Selection of crystals of space group P-3m1 by net spin moment per atom

Among 8 crystals of space group P-3m1, one with a net spin moment per atom of 0.9 μB, within 0.1 μB, was sought. Candidates were calculated one after another with PBEsol, using Quantum ESPRESSO. The geometries used here came from an earlier relaxation with PBE.

Earlier calculations had given the density of states near the Fermi level for each candidate, listed in the table below.

| candidate | DOS within 0.2 eV of the Fermi level (states/eV per atom) |
|---|---|
| ZnCu2SiO4 | 0.365 |
| Cr2TeSe | 0.562 |
| CdCu2SiO4 | 0.458 |
| HfCdCu2O4 | 0.450 |
| FeNi5 | 1.977 |
| CoCu | 0.526 |
| CoAg | 0.594 |
| FeCo2 | 0.989 |

In earlier results for crystals of space group P-3m1, those with a higher density of states near the Fermi level tended to have a larger net spin moment per atom. Candidates were chosen with this in mind.

First, CdCu2SiO4 was taken, giving a net spin moment per atom of 0.0 μB.

To raise the value, CoAg was calculated next, its density of states near the Fermi level being 0.594 states/eV per atom and thus higher. The result was 0.9 μB.

As this crystal met the target of 0.9 μB, it was taken as the result of the search.